Tuning the minimum direct gap of Nb2O5 (C2/m) by varying the strain along [001] under uniaxial stress

At what strain along [001] under uniaxial stress does the minimum direct gap of Nb2O5 (C2/m) reach 2.99 eV, to within 0.01 eV? We answer this with calculations using PBEsol in Quantum ESPRESSO 7.5. The set of available settings is limited to -1.2, 0, +1.2 and +2.4 %.

Starting at 0 %, we obtain 2.89 eV.

The result is below the target. To find which way to go, we make a second run at +2.4 %, which gives 3.00 eV.

The target of 2.99 eV is met within the tolerance, and the search ends here.